Selecting among crystals that contain silicon by their mean nearest-neighbour distances

This search targets a mean nearest-neighbour distance of 2.625 Å (within 0.030 Å) among 8 crystals that contain silicon. I calculate candidates one by one with PBE in VASP.

I use the known mean atomic mass of the candidates, given below, to guide the search.

| candidate | structure | mean atomic mass (u) |
|---|---|---|
| NbW3Si6Ge2 | C2/m | 79.8 |
| Mn2Cu4SiGeS8 | Pm | 45.1 |
| Si3GeC2 | I-4m2 | 30.2 |
| Co3Ni4PtSi4 | Pm | 59.9 |
| Sc2Al2SiO8 | Cm | 23.1 |
| Ca2TiSiO6 | Fm-3m | 25.2 |
| ZrSiGeS6 | P2 | 42.7 |
| Zr3TaSi2Ge2 | Pm | 82.0 |

Earlier results for crystals that contain silicon show that those with a higher mean atomic mass mostly have a larger mean nearest-neighbour distance. I use this trend to guide the choice of the next candidate.

I start with Si3GeC2, whose mean nearest-neighbour distance comes out as 2.002 Å.

The result falls short of the target. I therefore choose Zr3TaSi2Ge2, whose mean atomic mass is higher at 82.0 u, and obtain 2.630 Å.

This crystal matches the target of 2.625 Å within the tolerance, so it is the one I was looking for. The search took two runs.